Which of the crystals of space group P-31m meets a target Young's modulus

The aim is to find, among 9 crystals of space group P-31m, one with a Young's modulus of 154 GPa, give or take 3 GPa. Candidates are calculated one by one with PBE in VASP. Here is the mean nearest-neighbour distance for each candidate, taken from earlier calculations.

| candidate | mean nearest-neighbour distance (Å) |
|---|---|
| PbSb2O6 | 2.089 |
| PbAs2O6 | 1.952 |
| CdAs2O6 | 1.921 |
| BaNb2O6 | 2.084 |
| SrAs2O6 | 1.946 |
| MnAs2O6 | 1.908 |
| Hg2SnF6 | 2.367 |
| Li2SnF6 | 2.021 |
| CaAs2O6 | 1.927 |

The choice is guided by a trend seen earlier for crystals of space group P-31m: those with a larger mean nearest-neighbour distance tend to have a lower Young's modulus.

1. For the first candidate, BaNb2O6, the calculated Young's modulus is 90 GPa.
2. That is too low, so a crystal with a smaller mean nearest-neighbour distance is next: CdAs2O6, whose mean nearest-neighbour distance is 1.921 Å. It gives 153 GPa.

This crystal fits the target, and the search ends here.